The target is a minimum optical phonon frequency of 71.9 cm⁻¹, with a tolerance of 3.0 cm⁻¹, among 10 crystals of three elements. Each candidate is calculated in turn with PET-MAD-S 1.6 in UPET 0.3.1.

From earlier calculations, the candidates have the following values of the bulk modulus.

```
candidate  structure  bulk modulus (GPa)
Ti3Al4Mo3       Amm2                 150
GeSn4C          Imm2                  60
ZrMo2N3        P-6m2                 258
LaY4N5          R-3m                 145
RbSnAs        P6_3mc                  26
Ta2AlC          R-3m                 158
SrHgN       P4_2/mmc                  58
NbAl2Ir       P4/mmm                 182
W4MoN5         P-6m2                 333
SrZnF4        Cmc2_1                  72
```

Guided by earlier results for crystals of three elements, the search assumes that a higher bulk modulus mostly means a higher minimum optical phonon frequency.

Starting with GeSn4C, the calculation gives 39.7 cm⁻¹.

Since the value is below the target, a candidate with a higher bulk modulus is chosen: Ta2AlC, at 158 GPa. Its result is 125.8 cm⁻¹.

By a linear estimate from the last two results, the target corresponds to a bulk modulus of about 97 GPa. Among those left, SrZnF4 is nearest with 72 GPa. It gives 63.8 cm⁻¹.

That is too low, so a crystal with a higher bulk modulus comes next: LaY4N5, with 145 GPa. It gives 71.9 cm⁻¹.

The search ends here, since this crystal meets the target of 71.9 cm⁻¹.